### A survey of films with (001) faces that contain oxygen in search of a wanted electron affinity

Which of 15 films with (001) faces that contain oxygen has an electron affinity of 4.256 eV, within 0.200 eV? We answer this by calculating candidates one by one with PBEsol in CP2K 2026.2.

The following table gives the band gap of the candidates, as found in earlier calculations.

<table>
<tr><th>candidate</th><th>crystal structure</th><th>film</th><th>band gap (eV)</th></tr>
<tr><td>LaBiO4(001)</td><td>–</td><td>10 Å, O at the surface</td><td>0.492</td></tr>
<tr><td>LaTaO4(001)</td><td>P2_1/c</td><td>7.6 Å</td><td>4.033</td></tr>
<tr><td>Ba2SnO4(001)</td><td>–</td><td>13 Å, Ba at the surface</td><td>2.299</td></tr>
<tr><td>NaLiV2O6(001)</td><td>C2/c</td><td>8.0 Å</td><td>3.074</td></tr>
<tr><td>Sn3S2O4(001)</td><td>–</td><td>8 Å, S at the surface</td><td>0.768</td></tr>
<tr><td>ScTaO4(001)</td><td>P2/c</td><td>10.2 Å</td><td>3.314</td></tr>
<tr><td>SnO2(001)</td><td>Pa-3</td><td>7.8 Å</td><td>0.500</td></tr>
<tr><td>LiScO2(001)</td><td>P4_12_12</td><td>4.9 Å</td><td>3.342</td></tr>
<tr><td>GeO2(001)</td><td>rutile</td><td>7.2 Å</td><td>0.340</td></tr>
<tr><td>TiGe2O6(001)</td><td>C2/c</td><td>5.2 Å</td><td>2.781</td></tr>
<tr><td>Hf3Ge2O10(001)</td><td>–</td><td>8 Å, Ge at the surface</td><td>2.435</td></tr>
<tr><td>ZrGeO4(001)</td><td>I4_1/a</td><td>7.9 Å</td><td>3.687</td></tr>
<tr><td>La5Bi5S2O18(001)</td><td>–</td><td>10 Å, S at the surface</td><td>0.195</td></tr>
<tr><td>NbInO4(001)</td><td>P2/c</td><td>10.3 Å</td><td>2.654</td></tr>
<tr><td>Sr2TiO4(001)</td><td>I4/mmm</td><td>12.5 Å</td><td>2.026</td></tr>
</table>

Earlier results for films with (001) faces that contain oxygen show that those with a larger band gap mostly have a smaller electron affinity. This guides the choice of the next candidate.

A first calculation for ScTaO4(001) yields an electron affinity of 3.538 eV. The value lies below the target, so the next candidate should have a smaller band gap. We choose TiGe2O6(001) (2.781 eV) and obtain 4.819 eV. A linear estimate from the last two results suggests a band gap near 3.015 eV. The closest remaining candidate is NaLiV2O6(001), at 3.074 eV, which yields 4.415 eV. This is the crystal we wanted, and the search ended after three runs.